Lattice parameter a of AlInSbP (Pmm2) tuned by pressure

Aim of this series: the pressure giving AlInSbP (Pmm2) a lattice parameter a of 4.2203 Å within 0.0020 Å, found from runs with AM05 in SIESTA. Only the settings 0, 0.5, 1 and 2 GPa were available for runs.

A first calculation at 0 GPa gave 4.2315 Å. So far the result was too high. It is known that pressure usually shortens the lattice parameters. On that basis 0.5 GPa was chosen next. It gave 4.2197 Å. The result lay within the tolerance, so the search stopped there.